To find a crystal with a band gap of 0.541 eV, within 0.100 eV, among 14 crystals of space group R3, the candidates are calculated successively with PBEsol in VASP. The candidates, together with their mean nearest-neighbour distances from earlier calculations, are listed below.

```
candidate	mean nearest-neighbour distance (Å)
CaAlSnBO6	1.6817
AlInGeSnO6	1.9631
Ti3V3GaGe	2.4880
Sc2Al3In3O12	1.9562
Co4SbAs3S4	2.2776
Ga2BN3	1.7113
GaInSn2O6	2.0679
ZrZn2GeO6	1.9376
WSi3Pb3O12	1.7823
Ge7C5	1.8504
GaAu4Pb	2.7768
Sc2Ga3In3O12	2.0053
ZrCdAu6Se3S3	2.4371
KLiTaNbS6	2.4188
```

Earlier results for crystals of space group R3 show that those with a larger mean nearest-neighbour distance mostly have a smaller band gap, and this guides the choice of candidates. The first candidate is Sc2Ga3In3O12, for which the band gap comes out as 2.490 eV. The result lies above the target. A candidate with a larger mean nearest-neighbour distance is therefore selected, namely Ti3V3GaGe, at 2.4880 Å, and its calculation yields 0.000 eV. The last two results, joined by a straight line, point to a mean nearest-neighbour distance of about 2.3831 Å. This is best matched among the remaining candidates by KLiTaNbS6 (2.4188 Å), for which the value is 0.549 eV. Accordingly, this is the crystal that was looked for, and no further candidates need be examined.